I looked for the biaxial strain in the (0001) plane at which Ga5InN6 (P3m1) has a volume per atom of 12.62 Å³, within 0.04 Å³. The runs used r2SCAN in VASP 6.6.1. The calculations can only be done at -1.5, 0, +1.5 and +3 %, so those are the values to pick from.

The first run, at −1.5 %, gave 11.83 Å³. The value is too low. From physics, stretching a crystal usually gives it more volume. So the next run uses 0 %. The result is 12.10 Å³. From the last two runs, a linear estimate gives roughly +2.9 %. So I ran +3 %, the nearest setting. That gave 12.64 Å³. This lies within the tolerance of the target. The search took three runs.